The minimum direct gap of BaSr2Sn3O9 (P4/mmm) is to be brought to 2.48 eV, within 0.01 eV, by choosing the strain along [110] under uniaxial stress. r2SCAN calculations in VASP are used. Calculations are available only at 0, +0.8, +1.6 and +2.4 %.

The first run is made at 0 %. The result is 2.66 eV. A result that is too high at an extreme setting leaves settings on one side only. The search therefore continued with +1.6 %. This run gave 2.48 eV. The result lies within the tolerance. No further runs were needed.